### Biaxial strain in the (0001) plane as a handle on the band gap of Si5Ge (P3m1)

We look for the biaxial strain in the (0001) plane at which Si5Ge (P3m1) has a band gap of 0.360 eV, within 0.006 eV, using PBEsol in VASP 6.6.1. The set of possible settings is limited to 0, +0.75, +1.5 and +2.25 %.

The first run, at 0 %, gives 0.426 eV. Starting from an extreme setting gave a value that is too high. That leaves settings on one side only, and the next run, with +0.75 %, gives 0.409 eV. From the last two runs, a linear estimate places the target at about +2.91 %. At +2.25 %, the nearest available setting, we obtain 0.312 eV. A linear estimate from the last two runs puts the target near +1.51 %. We run at +1.5 %, the closest setting available, and get 0.360 eV. The result lies within the tolerance, and the search is done after four runs.

All of the runs mentioned so far are collected below in the order they were made.

| strain (%) | band gap (eV) |
|---|---|
| 0 | 0.426 |
| 0.75 | 0.409 |
| 2.25 | 0.312 |
| 1.5 | 0.360 |